For RuO2 (rutile), which pressure gives a volume per atom of 10.276 Å³, within 0.020 Å³? I find out by running PET-OMat-S calculations in UPET. Runs are available at 0, 3, 6 and 9 GPa and at no other setting.

Starting at 3 GPa, I obtain 10.493 Å³. The current result is too high. I use the fact that pressure lowers the volume per atom to choose the side, and run 9 GPa. The result is 10.275 Å³. The result lies within the tolerance, so I am done after two runs. If I interpolate between the runs, I expect exactly 10.276 Å³ at about 8.97 GPa.